# Determination of the biaxial strain in the (0001) plane required for a target mean nearest-neighbour distance in HfZnCdGeO6 (R3)

Calculations at the PBE level with GPAW 26.7.0 were used to find the biaxial strain in the (0001) plane for which the mean nearest-neighbour distance of HfZnCdGeO6 (R3) equals 2.002 Å to within 0.001 Å. The available settings are restricted to 0, +0.75, +1.5 and +2.25 %.

A first run at +1.5 % gave 2.000 Å. The value obtained so far was too low. Since stretching a crystal usually moves its atoms apart, the search moved to +2.25 %, which gave 2.007 Å. The search ends without a suitable setting. The target of 2.002 Å lies between the results for the neighbouring settings +1.5 % and +2.25 %, but neither of them is within the tolerance. The closest result, 2.000 Å, is obtained with +1.5 %. Linear interpolation between the two results places the target at approximately +1.71 %.